The aim is to find the biaxial strain in the (001) plane at which the mean nearest-neighbour distance of Ge2Sn4Te3Se3 (P2/m) equals 2.979 Å to within 0.001 Å. Calculations were performed with PET-MAD-S 1.6 in UPET. Calculations are available only at -1, -0.5, 0, +0.5 and +1 %.

The search starts at 0 %, with a result of 2.985 Å.

The result is too high. The side of the next step is fixed by the fact that stretching a crystal usually moves its atoms apart, and the run at −0.5 % gave 2.979 Å.

With this result inside the tolerance, the search is complete. It required two runs.